### Finding a wanted band gap within crystals of space group I-42d that contain oxygen

This search looked for a band gap of 2.31 eV, within 0.20 eV, among 10 crystals of space group I-42d that contain oxygen. The band gap was computed candidate by candidate with PBE in VASP. For reference, the candidates' mean nearest-neighbour distances from earlier calculations were as follows.

```
candidate  mean nearest-neighbour distance (Å)
CuBO2                                     1.66
SnO2                                      1.97
Zn2SiO4                                   1.75
ZrHf3O8                                   2.07
GaAgO2                                    2.01
LiBO2                                     1.61
MgZnO2                                    1.99
Mg2SiO4                                   1.75
KNiO2                                     2.07
KMnO2                                     2.11
```

For crystals of space group I-42d that contain oxygen, earlier results indicated that the band gap was mostly smaller when the mean nearest-neighbour distance was larger. Candidates were picked on that basis.

The first calculation, for GaAgO2, returned 0.00 eV.

Since the value fell short of the target, Zn2SiO4 was chosen for its smaller mean nearest-neighbour distance of 1.75 Å. Its result was 2.64 eV.

Since the value exceeded the target, SnO2 was chosen for its larger mean nearest-neighbour distance of 1.97 Å. Its result was 2.26 eV.

With this result inside the tolerance, the crystal was identified and no further candidates were examined. The search used three runs.